Question: which of 11 films that contain oxygen has an ionisation energy of 7.52 eV, within 0.09 eV? The ionisation energy is calculated for one candidate at a time with PBEsol in the unnamed code. Known mean nearest-neighbour distance per candidate, taken from previous calculations:

```
candidate         crystal structure                     film  mean nearest-neighbour distance (Å)
RbReO4(001)                  I4_1/a                   16.2 Å                               1.9286
ThZrTiO6(010)                    Cm                    7.8 Å                               1.9495
Mg2ZnCdO4(11-20)               P3m1                    6.7 Å                               1.9390
Li3AlGa2O6(010)                  Cm                    9.2 Å                               1.7859
Si6SO11(10-11)                    –   14 Å, S at the surface                               1.6463
AmRbO2F2(11-20)                R-3m                    4.2 Å                               2.1378
La2ScInO6(010)               P2_1/c                    8.5 Å                               2.1340
SrSnO3(001)                    Pnma                    5.7 Å                               2.0824
SnO2(101)                    rutile                    8.0 Å                               2.0314
Si6SeO11(10-11)                   –  14 Å, Se at the surface                               1.6706
SiO2(10-11)                       –   14 Å, O at the surface                               1.5970
```

For films that contain oxygen, mean nearest-neighbour distance and ionisation energy have mostly moved in opposite directions in earlier results: a larger mean nearest-neighbour distance, a lower ionisation energy. Candidates are picked accordingly.

First candidate: La2ScInO6(010), with an ionisation energy of 5.66 eV.

Since the value is below the target, RbReO4(001) follows, with its smaller mean nearest-neighbour distance of 1.9286 Å. It gives 7.56 eV.

That matches the target within tolerance. The search ends with this crystal.